I search for the biaxial strain in the (001) plane that brings the band gap of MgMoPb2O6 (I4/m) to 1.327 eV ± 0.009 eV, calculating with PBE in GPAW. Available settings: -3, -2, -1 and 0 %. Calculations at other settings are not possible.

Starting at 0 %, I get 1.449 eV. My first run used the setting at one end of the range, and its result came out too high. That leaves only settings on one side, so I ran -1 % next, which gives 1.394 eV.

A linear estimate from the two latest runs gives about -2.2 %. The closest setting I can use is -2 %. It gives 1.328 eV. The value is close enough to 1.327 eV, so I end the search after three runs.

Table of runs, in order of execution:

| strain (%) | band gap (eV) |
|---|---|
| 0 | 1.449 |
| -1 | 1.394 |
| -2 | 1.328 |